Finding a crystal with a chosen band gap among crystals that contain cadmium

We search 13 crystals that contain cadmium for a band gap of 0.90 eV, within 0.08 eV. Each candidate needs its own calculation. These use LAK in VASP. These calculations start from structures relaxed with r2SCAN. The mean atomic mass is already known for each candidate. The table lists it.

| candidate | mean atomic mass (u) |
|---|---|
| Cd7Se3S4 (R3m) | 82.3 |
| Zn2Cd3HgSe6 (Cm) | 95.2 |
| CdPb (P4/mmm) | 159.8 |
| Zn4CdO5 (I-4m2) | 45.4 |
| Cd6Sb3As (R-3m) | 111.5 |
| Nb2Cd3P4 (P-43m) | 71.9 |
| Cd3As2 (Pn-3m) | 97.4 |
| Mg2Cd2Te3Se (Cm) | 91.9 |
| ZnCdHg2Te4 (Pmm2) | 136.2 |
| CdHg6Te4Se3 (R3m) | 147.4 |
| Cd2AgCCl (P4/mmm) | 76.0 |
| TiCd2SnO6 (R3) | 48.7 |
| Cd5Te4S (R3m) | 110.5 |

Earlier results for crystals that contain cadmium show a trend. Those with a higher mean atomic mass mostly have a smaller band gap. We use this to choose the next candidate. The first calculation is for Cd6Sb3As. It gives 0.00 eV. This is too low. So we pick a crystal with a lower mean atomic mass: Cd2AgCCl, with 76.0 u. It gives 1.19 eV. A straight line through the last two results puts the target at a mean atomic mass of about 84.7 u. Of the remaining candidates, Cd7Se3S4 comes nearest, with 82.3 u. It gives 1.40 eV. With Cd7Se3S4, the result moved in the wrong direction. The rule of thumb failed here. Other factors besides the mean atomic mass must matter. The search goes on. We are above the target. Next is Zn2Cd3HgSe6, with a higher mean atomic mass of 95.2 u. Its result is 1.12 eV. A linear estimate from the last two results points to a mean atomic mass near 105.3 u. The closest remaining candidate is Cd5Te4S (110.5 u). The result is 0.87 eV. The tolerance is met. We have found the crystal we were looking for.